We run the unnamed code with HSE06 at several values of the share of Cd replaced by Mg until the mean nearest-neighbour distance of CdS (zinc blende) lies within 0.0050 Å of 2.4809 Å. Runs are possible only at 0, 25, 50, 75 and 100 %, and the search therefore stays within this set.

At 100 %, the first calculation yields 2.4521 Å.

The value from the first run is too low. That run used an extreme setting, so the search moves to the one side left open and tries 50 %. The result is 2.4783 Å. With this result inside the tolerance around the target of 2.4809 Å, the search concludes after two runs.